The question addressed here is at which biaxial strain in the (100) plane the volume per atom of Si3GeO8 (C2) comes to 13.917 Å³, allowing a deviation of 0.060 Å³. Calculations with rigid-ion Morse, run in LAMMPS, are used to answer it. Runs can be carried out at -2, -1, 0, +1 and +2 % and at no other settings.

The search begins at 0 %, where the result is 14.488 Å³.

The value so far was too high, and since stretching a crystal usually gives it more volume, the search moved to -2 %, which gave 13.880 Å³.

This is within the tolerance of the target, so the search ended here after two runs.

If the runs are interpolated, exactly 13.917 Å³ is expected at about -1.88 %.